For CoSi2 (fluorite), we look for the pressure at which the lattice parameter a equals 5.249 Å to within 0.005 Å. Each run uses SCAN in VASP. The available runs cover 0, 3, 6 and 12 GPa and no other settings.

We start at 0 GPa and obtain 5.300 Å. The value so far is too high. Since pressure usually shortens the lattice parameters, the next run moves to 3 GPa. It gives 5.274 Å. The straight line through the last two results meets the target at roughly 5.9 GPa. Running at the nearest setting, 6 GPa, gives 5.249 Å. The result is close enough to 5.249 Å, and no further runs are needed.